# Minimum direct gap of Rb6Br5Cl (C2/m) as a function of biaxial strain in the (100) plane

The aim of this series of runs is to find the biaxial strain in the (100) plane at which the minimum direct gap of Rb6Br5Cl (C2/m) reaches 4.19 eV, within 0.01 eV. Each run is a PBEsol calculation in GPAW 26.7.0. Calculations in this data set can be run only at -1, -0.5, 0 and +1 %, and no intermediate settings are available.

The first run, at 0 %, gives 4.14 eV. This is too low, and a single run does not show which way to move, so a second run is made at -0.5 %, which gives 4.18 eV. With 4.18 eV at -0.5 %, the target is met, after two runs in total.